Which biaxial strain in the (0001) plane gives SnSeS (P3m1) the wanted volume per atom

The task is to find the biaxial strain in the (0001) plane at which SnSeS (P3m1) has a volume per atom of 24.269 Å³, to within 0.020 Å³. The calculations use PBE+D3(BJ) in VASP. The choice of settings is limited to -1, -0.5, 0, +0.5 and +1 %.

We start at 0 % and obtain 24.040 Å³.
It is known that stretching a crystal usually gives it more volume. The value so far is too low, so the next run uses +0.5 %, with a result of 24.154 Å³.
A straight line through the last two runs reaches the target at about +1.00 %. The nearest available setting is +1 %, which gives 24.260 Å³.
The deviation from the target of 24.269 Å³ is within the tolerance, so no further runs are needed.